Searching crystals of space group C2/m for a chosen band gap

A band gap of 0.966 eV, within 0.080 eV, is wanted from one of 11 crystals of space group C2/m. Calculations with LDA in CP2K 2026.2 test the candidates one after another. All crystal structures had been relaxed with PBE+D3(BJ) before these calculations.

We already have the mean atomic mass for all candidates. The table lists it.

```json
[
  {"candidate": "AlB3P4", "mean atomic mass (u)": 22.91},
  {"candidate": "AlB3N4", "mean atomic mass (u)": 14.43},
  {"candidate": "VCl2", "mean atomic mass (u)": 40.61},
  {"candidate": "Hg6Si2O7", "mean atomic mass (u)": 91.45},
  {"candidate": "GaSbTeSe2", "mean atomic mass (u)": 95.41},
  {"candidate": "InS", "mean atomic mass (u)": 73.44},
  {"candidate": "MgZnCl4", "mean atomic mass (u)": 38.58},
  {"candidate": "As2Se3", "mean atomic mass (u)": 77.35},
  {"candidate": "MoSeS", "mean atomic mass (u)": 68.99},
  {"candidate": "Bi2Sb4Te9", "mean atomic mass (u)": 136.89},
  {"candidate": "VSnSe4", "mean atomic mass (u)": 80.92}
]
```

Among crystals of space group C2/m, those with a higher mean atomic mass mostly have a smaller band gap, according to earlier results. The search follows this.

1. The first calculation, for Bi2Sb4Te9, gives a band gap of 0.000 eV.
2. The value is too low. Next comes GaSbTeSe2, whose mean atomic mass is lower, at 95.41 u. It gives 0.000 eV.
3. That is too low. So we take a crystal with a lower mean atomic mass: MoSeS, at 68.99 u. It gives 0.713 eV.
4. This lies below the target. We move to a lower mean atomic mass and pick VCl2 (40.61 u). It gives 0.963 eV.

This is the crystal we looked for.